Target longitudinal speed of sound of NiSi (Pnma): scan over share of Ni replaced by Pt

This search looked for the share of Ni replaced by Pt at which NiSi (Pnma) had a longitudinal speed of sound of 6.52 km/s, within 0.09 km/s. All runs used PET-OMat-S in UPET. Only the settings 0, 25, 50, 75 and 100 % were accessible to the calculations.

At 100 %, the first calculation gave 4.62 km/s.

The opening run sat at one end of the range of settings, and its result was too low. That left settings on one side only, and the run at 50 % that followed gave 5.23 km/s.

That moved toward the target without reaching it, and we continued to 25 %, which gave 5.76 km/s.

The change was in the right direction but too small, so we went on to 0 % and obtained 6.46 km/s.

The value fell within the tolerance around the target of 6.52 km/s, which ended the search.

Each run described above appears in the table that follows, in the order in which it was carried out.

| share replaced (%) | longitudinal speed of sound (km/s) |
|---|---|
| 100 | 4.62 |
| 50 | 5.23 |
| 25 | 5.76 |
| 0 | 6.46 |